For La4Ni3O8 (I4/mmm), we want a volume per atom of 14.217 Å³ (within 0.030 Å³) and ask which biaxial strain in the (100) plane gives it. Calculations with PBE in VASP 6.6.1 were used to find out. Only the settings -1, 0, +1 and +2 % were possible for the runs.

The first run, at 0 %, gives 13.824 Å³. Since stretching a crystal usually gives it more volume and our value was too low, it made sense to try +2 % next. That run gave 14.200 Å³. That is within the tolerance, so the search stops here.